Candidates for a target density among crystals of space group I4/mmm that contain bromine

The search covers 13 crystals of space group I4/mmm that contain bromine. Target: a density of 4.54 g/cm³, tolerance 0.09 g/cm³. Each candidate is calculated separately with MACE-MPA-0 in MACE. The table below gives the mean atomic mass of every candidate, which is known beforehand.

| candidate | mean atomic mass (u) |
|---|---|
| Cs2InAuBr6 | 106 |
| Cs2InCuBr6 | 92 |
| Na12I2BrClO4 | 35 |
| Cs5RbBr2O2 | 94 |
| Mg3Br4F2 | 48 |
| Cs2Rb2Br2O | 88 |
| Sr2Cu3Br2O4 | 54 |
| K2Na2Br2O | 43 |
| K4Br2O | 47 |
| CsRb5Br2O2 | 75 |
| Sr3Ru2Br2O5 | 59 |
| Cs2Cd2I5Br | 121 |
| Rb2K2Br2O | 61 |

Earlier results for crystals of space group I4/mmm that contain bromine show that a higher mean atomic mass mostly goes with a higher density. This guides the choice among crystals of space group I4/mmm that contain bromine. Rb2K2Br2O is calculated first. Its density is 2.93 g/cm³. The result is below the target, so the next candidate has a higher mean atomic mass: Cs5RbBr2O2, at 94 u. It gives 4.01 g/cm³. A straight line through the last two results places the target at a mean atomic mass of about 110 u. Of the remaining candidates, Cs2InAuBr6 is nearest, at 106 u, and gives 4.52 g/cm³. This crystal meets the target of 4.54 g/cm³ within tolerance. The search ends after three runs.